Which of 8 crystals of space group Cmcm that contain oxygen has a density of 5.21 g/cm³ within 0.08 g/cm³ is determined by PBE calculations in Quantum ESPRESSO, one candidate at a time.

The mean atomic mass of each candidate is already known:

```
candidate  mean atomic mass (u)
CaCoSO                    36.77
MgCr2O4                   27.47
MgHf2O5                   57.66
BaCoSO                    61.08
MgTi2O5                   25.00
MgZr2O5                   35.84
BaNiSeO                   72.75
MgGe2O5                   31.20
```

Among crystals of space group Cmcm that contain oxygen, a higher mean atomic mass has mostly gone with a higher density in earlier results. The search uses this as a guide. The search begins with CaCoSO, at 3.94 g/cm³. Too low, so we move to a higher mean atomic mass: BaCoSO, with 61.08 u, gives 5.24 g/cm³. The result meets the target of 5.21 g/cm³ within tolerance, and the search ends with this crystal after two runs.